Search over share of Sc replaced by Ga for ScN (rock salt). Target volume per atom: 10.33 Å³ within 0.09 Å³. Each run is a PBE calculation in VASP 6.6.1. The choice is limited to 0, 25, 50, 75 and 100 %. Runs at other settings are not possible.

First setting 0 %. The value comes out as 11.53 Å³. Run one was at an extreme setting. The value was above the target. Only one direction is left to search. 25 % was tried next. Result: 11.22 Å³.

Drawing a straight line through the two latest runs points to about 97 %. So the next run is at 100 %, which gives 9.75 Å³. The last two points on a straight line give about 70 % for the target. The run goes to 75 %, the nearest option, and gives 10.35 Å³. This lies within the tolerance. The search ends.